Calculations with PBEsol, done in VASP, are used to find the biaxial strain in the (001) plane at which the density of Fe2Pd3Pt3 (P4mm) comes to 14.81 g/cm³, within a tolerance of 0.01 g/cm³. For reference, the available settings are 0, +0.8, +1.6 and +2.4 %, and no others.

A first run is made at 0 %. The result is 14.90 g/cm³. The current value is too high. From physics, stretching a crystal usually lowers its density, so the search steps to +1.6 %. This gives 14.73 g/cm³.

A straight line through the last two runs reaches the target at about +0.85 %. The nearest available setting is +0.8 %, which gives 14.81 g/cm³. The value is now close enough to 14.81 g/cm³, and the search ends after three runs.